The aim is to find the biaxial strain in the (110) plane at which V2GaO4 (spinel) reaches a volume per atom of 9.53 Å³, to within 0.01 Å³. We use LDA calculations, run in VASP. The workflow supports runs at -2, -1, 0, +1 and +2 % and at no other settings.

Our first run is at 0 % and gives 9.68 Å³. The value so far is too high. Since stretching a crystal usually gives it more volume, the next setting to try is -1 %, which gave 9.60 Å³. Following a straight line through the last two runs, the target falls at about -1.9 %. So the next run is at -2 %, the nearest available setting, giving 9.53 Å³. This meets the target of 9.53 Å³ within the tolerance, so no further runs are needed.